Out of 10 crystals of space group Cm, I looked for one with a minimum direct gap of 1.60 eV, within 0.10 eV. Each candidate was calculated in turn using r2SCAN in VASP.

The formation energy of each candidate is already known from earlier calculations and is listed in the table below.

```
candidate	formation energy (eV/atom)
Ge2Sb2Te3S2	-0.0622
MgHg7O8	-0.5816
Al4AsP3	-0.7148
Ta2Nb4O15	-2.9528
Pb4IBr7	-1.1378
Mg2Zn5CdO8	-1.9033
Cu2HgSiTe3S	-0.2165
Mg3HgSe2S2	-1.2238
ScNb2AlO8	-3.2379
AlGaPN	-0.6834
```

The choice of candidates was guided by earlier results for crystals of space group Cm, in which a higher formation energy is mostly accompanied by a smaller minimum direct gap. The first candidate is Al4AsP3, and its minimum direct gap comes out as 2.06 eV. The value is above the target, so the next candidate has a higher formation energy. This is Cu2HgSiTe3S (-0.2165 eV/atom), which gives 0.37 eV. A linear estimate based on the last two results suggests a formation energy of about -0.5792 eV/atom. Of the remaining crystals, MgHg7O8 (-0.5816 eV/atom) lies nearest to this, and its result is 0.46 eV. As this is too low, a crystal with a lower formation energy was needed, and AlGaPN, at -0.6834 eV/atom, gives 0.50 eV. The search therefore ended without a match. On the basis of the results so far and the rule guiding the search, the crystal being sought should have a formation energy between -0.7148 eV/atom and -0.6834 eV/atom, yet none of the untried candidates falls within that range. The closest result was that of Al4AsP3, at 2.06 eV.